### Searching crystals that contain cadmium for a chosen formation energy

Which of 11 crystals that contain cadmium has a formation energy of -1.46 eV/atom, within 0.06 eV/atom? We calculate the formation energy for one candidate at a time, with PBEsol in VASP 6.6.1.

The table shows the mean nearest-neighbour distance for each candidate. These values come from earlier calculations.

| candidate | mean nearest-neighbour distance (Å) |
|---|---|
| MgZnCd2S4 (Amm2) | 2.40 |
| SrCd4Ir (Pmma) | 2.78 |
| Zn2CdSn (F-43m) | 2.96 |
| HgCdSe2 (Cm) | 2.65 |
| Cd2Sn2BiSb3 (C2) | 2.81 |
| Mg3CdSe3S (R3m) | 2.51 |
| BeCd2Se3 (P3m1) | 2.43 |
| Mg3CdI2N2 (Cmm2) | 2.27 |
| CdPtF6 (R-3m) | 1.99 |
| ZnCdSnO4 (Pmma) | 2.03 |
| CaCdS2O8 (Amm2) | 1.62 |

For crystals that contain cadmium, earlier results link mean nearest-neighbour distance and formation energy. Where the mean nearest-neighbour distance is larger, the formation energy is mostly higher too. This helps us pick candidates.

The search begins with Mg3CdSe3S, which gives -1.09 eV/atom. This lies above the target. So we move to a smaller mean nearest-neighbour distance. Mg3CdI2N2 has 2.27 Å and gives -0.58 eV/atom. This goes against our guide. The result for Mg3CdI2N2 is further from the target. Clearly the mean nearest-neighbour distance does not decide everything. The search goes on. Since the value exceeds the target, we choose a smaller mean nearest-neighbour distance: CaCdS2O8 (1.62 Å), which gives -1.89 eV/atom. The straight line through the last two results reaches the target at a mean nearest-neighbour distance of about 1.83 Å, and CdPtF6 (1.99 Å) is closest among those left. It gives -1.59 eV/atom. A linear estimate through the two most recent results gives a mean nearest-neighbour distance of about 2.15 Å. Of the candidates still available, ZnCdSnO4 lies nearest at 2.03 Å, and its result is -1.49 eV/atom. It is within the tolerance, so the search ends with this crystal.